The search looks among 8 crystals that contain tungsten for one with an elastic constant C12 of 51 GPa, within 1 GPa. Each candidate is calculated in turn with PET-MAD-S 1.6+D3(BJ) in UPET 0.3.1. The following table shows the formation energy for each candidate, taken from earlier calculations.

```
candidate,structure,formation energy (eV/atom)
WAsBr,P6_3mc,-0.176
WMoTe4,P-6m2,-0.200
WMoSe2S2,P-6m2,-0.871
WSe2,P6_3/mmc,-0.627
W2Mo2TeSe7,P3m1,-0.624
WS2,P6_3/mmc,-1.011
WSeS,P-3m1,-0.812
WTeSe,P-6m2,-0.330
```

The search was guided by earlier results for crystals that contain tungsten. In these, the elastic constant C12 is mostly lower where the formation energy is higher. The first calculation, for WMoTe4, gives 26 GPa. This is too low. A crystal with a lower formation energy is next. This is WSe2, with a formation energy of -0.627 eV/atom. It gives 39 GPa. This falls short of the target. WMoSe2S2 is chosen next, since its formation energy of -0.871 eV/atom is lower. The result is 61 GPa. From the last two results, a linear estimate gives a formation energy of about -0.760 eV/atom. The next candidate is WSeS, with -0.812 eV/atom. It gives 52 GPa. This is the crystal that was looked for. No further crystals were checked.